The aim is to find, among 11 crystals that contain silver, a crystal whose elastic constant C13 is 38.43 GPa to within 0.90 GPa. Each candidate is calculated in turn with GFN1-xTB using tblite. For each candidate, the volume per atom is known from previous calculations and is shown below.

```json
[
  {"candidate": "CuAg3Br2Cl2", "structure": "R-3m", "volume per atom (Å³)": 21.83},
  {"candidate": "AgW3S3", "structure": "P6_3/m", "volume per atom (Å³)": 16.95},
  {"candidate": "Ag2ICl", "structure": "R-3m", "volume per atom (Å³)": 25.21},
  {"candidate": "CuAg3I4", "structure": "R-3m", "volume per atom (Å³)": 27.70},
  {"candidate": "Ag5Cl4F", "structure": "I4/mmm", "volume per atom (Å³)": 21.95},
  {"candidate": "CuAg3Br4", "structure": "R-3m", "volume per atom (Å³)": 23.71},
  {"candidate": "Ag5AuCl6", "structure": "R3", "volume per atom (Å³)": 27.72},
  {"candidate": "CuAg3Cl4", "structure": "R-3m", "volume per atom (Å³)": 20.20},
  {"candidate": "Ag3IBr2", "structure": "P-3m1", "volume per atom (Å³)": 26.42},
  {"candidate": "CuAgCl2", "structure": "R3m", "volume per atom (Å³)": 23.71},
  {"candidate": "Ag3Br2Cl", "structure": "P-3m1", "volume per atom (Å³)": 23.95}
]
```

In earlier results for crystals that contain silver, those with a larger volume per atom have mostly had a lower elastic constant C13, and this guides the choice here.

Starting with Ag3IBr2, the calculation gives 49.78 GPa. That is too high, so the next candidate should have a volume per atom that is larger: Ag5AuCl6, with 27.72 Å³. It gives 37.93 GPa. This crystal fits the requirement, so no further candidates need to be checked.